Calculations with PET-OMAD-S in UPET determine the bulk modulus of 9 crystals that contain hafnium, one at a time, until one comes to 42 GPa, within 6 GPa. The following values of formation energy come from earlier calculations on the candidates.

| candidate | formation energy (eV/atom) |
|---|---|
| Hf5CN4 (I4/m) | −1.80 |
| Hf4ZnGa6Ag (C2/m) | −0.39 |
| Hf4Si3GeS4 (I-42m) | −1.24 |
| Hf4ZnAl4Ga2Ag (P-1) | −0.42 |
| Hf3TiB8 (P6/mmm) | −1.05 |
| Sr2Hf2Pb2Bi (Cc) | −0.28 |
| Hf5Nb3N8 (P2/m) | −1.67 |
| HfSi5C6 (R3) | −0.16 |
| HfRu (CsCl type) | −0.78 |

Among crystals that contain hafnium, a higher formation energy has mostly gone with a lower bulk modulus in earlier results. The search uses this to pick the next candidate.

The search starts with Hf5Nb3N8, which gives 265 GPa.

With the value too high, the next candidate is Sr2Hf2Pb2Bi, with a higher formation energy (−0.28 eV/atom). It yields 45 GPa.

This is the crystal that was looked for, and the search ends.